Here the candidates are 10 lead-doped crystals, and the target is a change in volume per atom of 6.120 % within 0.100 %. We compute it with MACE-MPA-0 in MACE for one crystal at a time. The table below lists the distance to the site's neighbours for each candidate, taken from earlier calculations.

| candidate | crystal structure | defect | mean distance to neighbours (Å) |
|---|---|---|---|
| AlInAs2 | P-4m2 | Pb-doped, +3% biaxial strain in the (001) plane, cell of 32 atoms | 2.790 |
| Al4GaSb4P | R3m | Pb-doped, cell of 40 atoms | 2.876 |
| GaInSbAs | P3m1 | Pb-doped, cell of 32 atoms | 2.855 |
| InAs | zinc blende | Pb-doped, cell of 32 atoms | 2.795 |
| Sc4InN5 | I4/mmm | Pb-doped, cell of 50 atoms | 2.356 |
| Th3In5 | Cmcm | Pb-doped, cell of 32 atoms | 3.313 |
| MgZnAl4O8 | F-43m | Pb-doped, cell of 28 atoms | 2.232 |
| Mg5Al3 | Amm2 | Pb-doped, cell of 64 atoms | 3.165 |
| AlCoAg | P3m1 | Pb-doped, cell of 27 atoms | 2.980 |
| InAlSb2 | Cm | Pb-doped, cell of 36 atoms | 3.441 |

Earlier results for lead-doped crystals show that those with a larger distance to the site's neighbours mostly have a smaller change in volume per atom. We use this to decide which candidate to try next.

We start with Pb-doped AlCoAg and obtain 4.256 %.

With the value too low, the next choice is Pb-doped InAs, which has a smaller distance to the site's neighbours of 2.795 Å and gives 1.264 %.

The value for Pb-doped InAs departs from the target, contrary to the guide. The distance to the site's neighbours is evidently not the only thing that matters, so we keep searching. As the value falls short of the target, the next candidate is chosen with a smaller distance to the site's neighbours. This is Pb-doped MgZnAl4O8 (2.232 Å), which yields 6.095 %.

So this is the crystal we were looking for.